### Share of Mo replaced by Nb and the lattice parameter c of MoN (NiAs type)

For MoN (NiAs type), the share of Mo replaced by Nb is sought at which the lattice parameter c equals 5.830 Å, with a tolerance of 0.006 Å. The values are obtained from calculations with r2SCAN in the unnamed code. Only the settings 0, 33.3, 50, 83.3 and 100 % are accessible to calculation.

A first calculation is carried out at 100 % and returns 5.846 Å. Because the initial run employed an extreme setting and its result exceeded the target, the search can continue in one direction only. The setting 50 % is taken next and yields 5.740 Å. With the target bracketed by the runs at 50 % and 100 %, an intermediate setting of 83.3 % is tried, giving 5.818 Å. The target of 5.830 Å is bracketed by the results for 83.3 % and 100 %, which are neighbours among the available settings, and neither is within the tolerance. The setting 83.3 % comes nearest, with 5.818 Å, and a straight-line interpolation suggests that the target corresponds to about 90 %.